# Finding the thickness of a film with (11-20) faces that gives ZnCdO2 (R3m) a wanted band gap

At which thickness of a film with (11-20) faces does the band gap of ZnCdO2 (R3m) reach 0.88 eV, within 0.02 eV? We answer this with PBEsol calculations in VASP. Keep in mind that runs can be done at 5, 6.7, 8.4 and 10.1 Å and nowhere in between.

The search begins at 8.4 Å, which gives 0.76 eV. We are too low, and a single run says nothing about the direction. So we also run at 10.1 Å, which gives 0.67 eV.

Wrong direction. Going to the other side, at 5 Å, gives 1.07 eV. The results at 5 Å and 8.4 Å bracket the target. A run at 6.7 Å, between the two, gives 0.89 eV. 0.89 eV at 6.7 Å meets the target. In total we needed four runs.

All runs described so far are collected in the following table in the order of calculation.

| thickness (Å) | band gap (eV) |
|---|---|
| 8.4 | 0.76 |
| 10.1 | 0.67 |
| 5 | 1.07 |
| 6.7 | 0.89 |